Among 12 crystals that contain molybdenum, the workflow searches for one with an effective hole mass of 0.762 mₑ within 0.010 mₑ. The effective hole mass is obtained from LDA calculations in CP2K, one candidate at a time. The calculations start from structures that were relaxed earlier with PBE+D3(BJ).

Earlier calculations provide the minimum direct gap for every candidate, as shown in the following table.

```
candidate   structure  minimum direct gap (eV)
MoS2              R3m                      1.8
Mo4Te2Se5S         Pm                      1.0
Mo4TeSe4S3         Pm                      1.1
Mo4Se7S            Cm                      1.1
Mo2Se3S         P-6m2                      0.9
Mo2TeSe3         P3m1                      0.9
Mo2SeS3          P2/m                      1.3
Mo2TeS3          Imm2                      0.7
Mo2TeS3            Cm                      1.3
MoTeSe            R3m                      1.4
MoSe2             R3m                      1.6
Mo2SeS3          C2/m                      1.4
```

Previous results for crystals that contain molybdenum point to a common trend, in which candidates with a larger minimum direct gap mostly have a smaller effective hole mass. This trend is used to pick the next candidate.

1. The first calculation is for Mo4Se7S. Its effective hole mass comes out as 0.848 mₑ.
2. The result is above the target. The search therefore moves to a crystal with a larger minimum direct gap, Mo2SeS3 (P2/m) (1.3 eV), which gives 0.759 mₑ.

With this result inside the tolerance, the crystal is identified, and the workflow stops after two runs.